At which pressure does the band gap of MgPbS2 (R3m) reach 1.26 eV, within 0.01 eV? Calculations with SCAN in GPAW answer this. Structural relaxation preceded these calculations and was done with rev-vdW-DF2. Runs could be performed at 0, 1.5, 3 and 6 GPa and at no other settings.

Starting at 0 GPa, the value obtained is 1.42 eV.

With the first run placed at the extreme end of the range and its result too high, the search could only move in one direction. 3 GPa was therefore tried next, giving 1.26 eV.

Since this is within the tolerance of the target value, the search was complete after two runs.